Calculations with PBE0@PBE in GPAW are run on one candidate at a time to find which of 11 films that contain magnesium has an ionisation energy of 6.48 eV, within 0.08 eV. The geometries come from an earlier relaxation with PBEsol and were kept as they were for the present calculations. The following table lists the candidates together with their band gap, which earlier calculations had already provided.

```
candidate          crystal structure    film  band gap (eV)
Mg2CdO3(110)                  I4/mmm   4.4 Å          3.517
MgCdS2(11-20)                   P3m1   6.1 Å          4.288
MgWO4(001)                      P2/c   7.4 Å          5.342
MgZnO2(11-20)                   R-3m   7.5 Å          3.344
NaMgF3(100)                     Pnma  11.0 Å          8.878
MgCdTe2(110)                   I-42d   4.6 Å          3.826
Mg2SnO4(010)                    Pbam   9.8 Å          5.449
MgCdSe2(110)                   I-42d   4.2 Å          4.028
MgZn3O4(010)                      Cm   4.9 Å          4.411
MgZnSeS(11-20)                  P3m1   6.0 Å          4.478
Mg2Zn2SeS3(11-20)               P3m1   7.9 Å          4.462
```

In earlier results for films that contain magnesium, a higher ionisation energy mostly appears together with a larger band gap, and the search used this relation to decide which candidates to calculate.

1. The search begins with Mg2Zn2SeS3(11-20), and the calculation gives 7.21 eV.
2. To bring the value down, the search turns to Mg2CdO3(110), which has a smaller band gap of 3.517 eV. Its result is 6.09 eV.
3. A linear estimate from the last two results suggests a band gap of about 3.846 eV. Among the crystals not yet calculated, MgCdTe2(110) is the closest, at 3.826 eV, and its result is 6.50 eV.

This crystal is the one that was looked for, and the search stopped here.